# Search over the strain along [0001] under uniaxial stress for a desired Fermi velocity of MgZrBi2 (R-3m)

This search looks for the strain along [0001] under uniaxial stress that brings the Fermi velocity of MgZrBi2 (R-3m) to 4.945 ×10⁵ m/s, with a tolerance of 0.009 ×10⁵ m/s, using PBE calculations run in FLEUR MaX-R8.1. The geometries were taken from an earlier relaxation with PBEsol. The available settings for this search are -1, -0.5, 0, +0.5 and +1 %, so the answer has to be taken from these alone.

At 0 %, the starting point, the result is 4.891 ×10⁵ m/s.

The first value is too low. A run at +1 % is needed to establish the direction, and it gives 4.801 ×10⁵ m/s.

A straight line through the last two runs reaches the target at about −0.60 %. The nearest available setting is −0.5 %, which gives 4.941 ×10⁵ m/s.

Since this matches the target of 4.945 ×10⁵ m/s within the tolerance, no further runs are needed.